Among 10 films that contain indium, we look for a surface energy of 0.812 J/m², within 0.050 J/m². One candidate at a time, PBEsol calculations in VASP give the surface energy. We start from the mean nearest-neighbour distance of each candidate, which earlier calculations provide. These values appear in the table below.

```
candidate           crystal structure    film  mean nearest-neighbour distance (Å)
NaInTe2(101)                   I4/mcm   8.1 Å                                2.874
Sc4AlInN6(010)                   C2/m   4.7 Å                                2.125
Al4InP5(11-20)                    R3m   5.9 Å                                2.359
Al2GaIn3As3P3(010)                 Cm  18.4 Å                                2.421
InC(0001)                    P6_3/mmc  10.0 Å                                2.222
ScZnInO4(11-20)                   R3m   6.8 Å                                1.976
AlGa2InSb4(11-20)                P3m1   4.4 Å                                2.632
AlIn4P5(11-20)                    R3m   6.1 Å                                2.471
LiInO2(001)                  I4_1/amd   9.3 Å                                2.163
InAlN2(010)                    Pmc2_1  11.5 Å                                1.939
```

Among films that contain indium, a larger mean nearest-neighbour distance mostly goes with a lower surface energy, according to earlier results. This guides which candidate we try.

We begin with InAlN2(010) and obtain a surface energy of 1.621 J/m². Too high, so we pick Al4InP5(11-20), with a larger mean nearest-neighbour distance of 2.359 Å, and get 0.949 J/m². Fitting a straight line to the last two results gives about 2.445 Å for the mean nearest-neighbour distance. The closest candidate left is Al2GaIn3As3P3(010) (2.421 Å), which yields 0.748 J/m². We close the search with three runs done and no hit. The wanted crystal should have a mean nearest-neighbour distance between 2.359 Å and 2.421 Å, according to the results and the search rule, but the list of untried candidates holds none in that range. The closest value belongs to Al2GaIn3As3P3(010), at 0.748 J/m².